**Determination of the biaxial strain in the (0001) plane that yields a prescribed band gap in Se (P3_121)**

At which biaxial strain in the (0001) plane does the band gap of Se (P3_121) come to 0.30 eV, within 0.01 eV? This is determined below with PBE+D3(BJ) in VASP. The settings considered here are restricted to -2.4, -1.6, -0.8 and 0 %.

Starting at 0 %, the calculation gives 0.45 eV. The first calculation used the setting at one end of the range and gave a value above the target. The search was accordingly restricted to the remaining side, where -1.6 % yielded 0.30 eV. With this value, the target of 0.30 eV is met within the tolerance, so the search was ended after two runs.